The aim is to establish the biaxial strain in the (0001) plane for which the in-plane stress of GaInO3 (P6_3/mmc) lies within 0.500 GPa of 2.789 GPa. To this end, runs at several settings were made with PET-MAD-S 1.6 in UPET. The available settings are restricted to -1.6, -0.8, +0.8 and +1.6 %, and no intermediate values can be computed.

The initial run is made at +1.6 %. It gives 4.643 GPa. At this stage the result is too high. It is known that more stretching needs more tensile stress, and the search therefore moves to -0.8 %, where the value is -2.699 GPa.

According to a straight line through the last two points, the target lies at about +0.99 %. Of the available settings, +0.8 % is nearest. It yields 2.443 GPa. The result is thus close enough to the target, and the search is complete after three runs.